Here the candidates are 10 point defects in crystals that contain gallium, and the target is a substitution energy of 3.269 eV within 0.100 eV. We compute it with PBE in the unnamed code for one crystal at a time. The table below lists the change in volume per atom for each candidate, taken from earlier calculations.

| candidate | crystal structure | defect | change in volume (%) |
|---|---|---|---|
| AlGa3O6 | R3 | Sn-doped, cell of 40 atoms | 3.020 |
| Ga3InO6 | Cm | P-doped, cell of 30 atoms | 5.640 |
| Sr6GaN5 | P6_3/mcm | C-doped, cell of 24 atoms | 0.945 |
| AlGa3P4 | Amm2 | Pb-doped, cell of 32 atoms | 2.824 |
| Mn2GaTlCo4 | R-3m | Fe-doped, cell of 32 atoms | 0.052 |
| ScAlGa4N6 | Cm | P-doped, cell of 36 atoms | 3.536 |
| Ga6SbAs3PN | Cm | Si-doped, cell of 48 atoms | −0.333 |
| AlGaIn5N7 | R3m | C-doped, cell of 42 atoms | 0.268 |
| GaCd2CuS4 | I-42m | Mg-doped, cell of 40 atoms | 2.240 |
| GaInN2 | Cm | C-doped, cell of 36 atoms | 0.547 |

Among point defects in crystals that contain gallium, a larger change in volume per atom has so far mostly gone with a higher substitution energy. This guides the choice of the next candidate.

The first candidate is C-doped Sr6GaN5, and its substitution energy comes out as 2.883 eV. The result is below target, so Pb-doped AlGa3P4, with a larger change in volume per atom of 2.824 %, is next. It gives 2.232 eV. The value for Pb-doped AlGa3P4 departs from the target, contrary to the guide. The change in volume per atom is evidently not the only thing that matters, so we keep searching. As the value falls short of the target, the next candidate is chosen with a larger change in volume per atom. This is Sn-doped AlGa3O6 (3.020 %), which yields 2.715 eV. With the value too low, the next choice is P-doped ScAlGa4N6, which has a larger change in volume per atom of 3.536 % and gives 3.268 eV. After four runs, P-doped ScAlGa4N6 gives 3.268 eV and meets the target, so we stop.